Search over 13 crystals that contain aluminium. Target minimum direct gap: 2.473 eV within 0.100 eV. Each candidate is a separate LDA calculation in Quantum ESPRESSO. The input structures had been relaxed with PBEsol first. The table lists the mean atomic mass of all candidates, known beforehand.

```
candidate	mean atomic mass (u)
ScAlO3 (R3m)	24.0
Al2GaP3 (P3m1)	36.1
AlIn3N4 (R3m)	53.4
Sc3AlN4 (P-43m)	27.2
Zn2Al3InO8 (R-3m)	32.5
Y2ScAlN4 (C2/m)	38.2
AlInO3 (P6_3/mmc)	38.0
Al2Ga2InSb5 (Imm2)	91.7
AlGa2N3 (P-3m1)	34.7
Al2InN3 (Cc)	35.1
Al2BP3 (P3m1)	26.3
AlInO3 (Cm)	38.0
Al3InO6 (R3)	29.2
```

Known trend for crystals that contain aluminium: as mean atomic mass rises, minimum direct gap mostly falls. The choice of candidates follows this.

Al2Ga2InSb5 is calculated first. It gives 0.168 eV. The value is too low, so the search moves to a lower mean atomic mass. AlIn3N4 has 53.4 u, and its result is 0.160 eV. AlIn3N4 went the wrong way. So the mean atomic mass alone does not decide the result. The search continues. We are below the target, so the next crystal should have a lower mean atomic mass. ScAlO3 fits, with 24.0 u, and gives 4.386 eV. That is too high. Next comes a crystal with a higher mean atomic mass: Y2ScAlN4, at 38.2 u. It gives 1.123 eV. Drawing a straight line through the last two results gives a mean atomic mass of about 32.3 u. Zn2Al3InO8, at 32.5 u, is the nearest candidate left. Its result is 2.905 eV. Linear estimate: mean atomic mass about 33.9 u. Closest left: AlGa2N3, at 34.7 u. Value: 2.433 eV. With 2.433 eV, AlGa2N3 meets the target. Six runs were needed.